Screening crystals of three elements by density

We have 14 crystals of three elements. We want one whose density is 7.4 g/cm³, give or take 0.2 g/cm³. Candidates are calculated one by one with PET-OMat-S in UPET 0.3.1.

For each candidate we already have the mean atomic mass:

```
candidate,structure,mean atomic mass (u)
FeCo3Si2,P3m1,48.1
Ga2Ni3Sb2,C2/m,79.9
AlCoCu2,Immm,53.3
Co3Ni3Ru,R3m,64.8
Pd12Sn3Sb,Pmm2,109.7
Hf3Ti2Ga3,P6_3/mcm,105.0
GaAlN2,P-6m2,31.2
Ga7Sb4P3,R3m,76.3
MnFe2Co,Cmcm,56.4
Mn2AlP,P2_1,42.0
SiGe4Pb3,P-43m,117.5
CoNiRu2,P3m1,79.9
ScBN2,C2/m,20.9
WMo7N8,P-6m2,60.5
```

We use a rule from earlier results for crystals of three elements. A higher mean atomic mass usually comes with a higher density. This guides the choice. We begin with Co3Ni3Ru. It gives 9.4 g/cm³. Too high. The next candidate should have a lower mean atomic mass. We take Mn2AlP (42.0 u), which gives 5.7 g/cm³. A straight line through the last two results puts the target at a mean atomic mass of about 52.5 u. Of the candidates left, AlCoCu2 comes nearest, at 53.3 u, and it gave 7.4 g/cm³. So this crystal is the one sought. We stop here.